Calculations with LDA in CP2K are used to search 10 crystals with the rock-salt structure for one with a lattice parameter a of 6.071 Å, within 0.040 Å. Only one candidate is calculated at a time.

The following table gives the known mean atomic mass of every candidate.

```
candidate	mean atomic mass (u)
InSe	96.90
LaAs	106.92
BiSe	143.98
HgS	116.33
TiAs	61.39
CoO	37.47
GaSe	74.35
CuSe	71.26
LaSe	108.94
ZnSe	72.18
```

Among crystals with the rock-salt structure, a higher mean atomic mass has mostly been found to go with a larger lattice parameter a. The choice of candidates is guided accordingly.

The first candidate chosen is InSe. Its lattice parameter a is calculated as 5.763 Å. This is too low, so a crystal with a higher mean atomic mass is taken next: HgS, whose mean atomic mass is 116.33 u. It gives 5.416 Å. The result for HgS has moved away from the target, contrary to the rule of thumb, so the mean atomic mass is evidently not all that matters. The search is nevertheless continued. Since the result falls short of the target, the next candidate should have a higher mean atomic mass. BiSe is chosen (143.98 u), and 6.037 Å is obtained. This crystal is therefore the one sought, and the search is ended.